## The lattice parameter c of Ti2NbVO8 (Cmm2) as a function of pressure

The question is which pressure gives Ti2NbVO8 (Cmm2) a lattice parameter c of 6.067 Å, within 0.005 Å. Runs at several settings with MACE-MPA-0 in MACE answer it. For reference, the available settings are 0, 3, 6 and 12 GPa, and no others.

The first run, at 0 GPa, gives 6.100 Å. It is known that pressure usually shortens the lattice parameters. With the current value too high, the next setting to try is 3 GPa, which yields 6.070 Å. This lies within the tolerance, so the search ends after two runs.